From a set of 11 crystals that contain gallium, a crystal with a longitudinal speed of sound of 7.5 km/s, allowing a deviation of 0.2 km/s, is to be found. Each candidate is calculated individually in UPET 0.3.1 at the PET-MAD-S 1.6 level.

The following table lists the mean nearest-neighbour distance of every candidate, as known from earlier calculations.

```
candidate          mean nearest-neighbour distance (Å)
GaIn3As2N2 (Pmm2)                                2.263
Zn2Ga3InTe8 (C2)                                 2.658
Ga2Cu2Te3S (C2)                                  2.413
Al2Ga2SbAs3 (R3m)                                2.478
AlGaInAsP2 (Pmm2)                                2.414
KNa3Ga6 (I4mm)                                   2.781
Al7GaP8 (Pm)                                     2.368
Ga2InSb2As (Cm)                                  2.568
AlGaCu2Te4 (Pc)                                  2.591
GaP (wurtzite)                                   2.358
AlGa3F12 (Im-3m)                                 1.841
```

In earlier results for crystals that contain gallium, the longitudinal speed of sound is mostly lower when the mean nearest-neighbour distance is larger. The selection of candidates is based on this.

The calculation of Ga2Cu2Te3S is carried out first and gives 4.1 km/s. A smaller mean nearest-neighbour distance is sought in the next candidate because the last result lies below the target. This leads to GaIn3As2N2, with 2.263 Å, which gives 4.8 km/s. The last result falls short of the target. A candidate with a smaller mean nearest-neighbour distance is therefore calculated: AlGa3F12 (1.841 Å), which yields 7.6 km/s. The target is thereby met within the tolerance, and this crystal is taken as the one looked for.